## Finding the pressure that gives SnO2 (rutile) a chosen mean nearest-neighbour distance

Using VASP with PBEsol, we search for the pressure at which SnO2 (rutile) reaches a mean nearest-neighbour distance of 2.0170 Å, within 0.0030 Å. Calculations are available only at the following settings: 0, 4, 8 and 12 GPa.

A first run at 0 GPa yields 2.0673 Å. The value so far is too high. Since pressure usually brings the atoms closer together, the next setting should lie on the side this indicates, so we try 4 GPa. It gives 2.0479 Å. If we draw a straight line through the last two results, it meets the target near 10.4 GPa. We run at 12 GPa, the closest setting available, and obtain 2.0159 Å. So the answer is 12 GPa, where the value is 2.0159 Å. The search needed three runs.

The table below lists all of these runs in the order in which they were made.

```
pressure (GPa)	mean nearest-neighbour distance (Å)
0	2.0673
4	2.0479
12	2.0159
```